Calculations with PBE in Quantum ESPRESSO are used to find the share of Si replaced by Ge that gives Si (diamond) a density of 4.470 g/cm³, with a tolerance of 0.100 g/cm³. Runs are available at 0, 25, 50, 75 and 100 % and at no intermediate or further settings.

At 100 %, the first calculation gives 5.055 g/cm³. The first run used a setting at one end of the available range, and the result was too high. Only settings on one side are therefore left, and 50 % was run next. It gave 3.818 g/cm³. The straight line through the two most recent results crosses the target at about 76 %. At 75 %, the nearest setting available, the result is 4.475 g/cm³. The result is within the tolerance, which ends the search. In total, three runs were needed.